In this exercise, the strain along [100] under uniaxial stress is varied until the transverse strain of RbTiCuN2 (P-4m2) lies within 0.1 % of 0.8 %. The transverse strain is calculated with PBEsol in VASP 6.6.1. Runs can only be set up at the following settings: -3, -1.5, +1.5 and +3 %.

The first run, at +3 %, gives -0.8 %. So far the result is too low, and it is known that a crystal that is stretched in one direction usually shrinks across it. The search therefore continues with +1.5 % and obtains -0.4 %.

The last two runs, joined by a straight line, point to about -3.0 %. At -3 %, the nearest setting available, the result is 0.8 %. The target of 0.8 % is now met within the tolerance, and the search is complete.